Which of 14 crystals that contain gallium has a minimum direct gap of 0.49 eV, within 0.06 eV? To find out, I calculated the minimum direct gap with SCAN+rVV10 in VASP for one candidate after another. The table below gives the known mean atomic mass of every candidate.

```
candidate   structure  mean atomic mass (u)
AlGaInP3         P3m1                  50.7
GaSe              R3m                  74.3
MgGaInSe4         R3m                  75.0
AlGaTlP3         P3m1                  65.7
GaN          wurtzite                  41.9
Ga3AsP2         I-4m2                  57.7
GaAl3As4        P-43m                  56.3
AlGa2InAs4       Amm2                  72.6
MgGaInS4          R3m                  48.2
Al5GaP6         P-4m2                  32.5
GaAgO2          I-42d                  52.4
Al2GaInN4        P3m1                  36.8
GaAgTe2         I-42d                 108.2
Al2GaSb3         Imm2                  81.5
```

Earlier results show that, among crystals that contain gallium, a higher mean atomic mass mostly goes with a smaller minimum direct gap. This guided which candidate I tried next. I started with AlGaInP3, whose minimum direct gap came out as 1.46 eV. Too high. I picked Al2GaSb3 next, with a higher mean atomic mass of 81.5 u, and obtained 1.15 eV. The result was above the target, so the next run was GaAgTe2, with its higher mean atomic mass of 108.2 u. It gave 0.48 eV. This crystal is the one I was looking for, so the search ends here.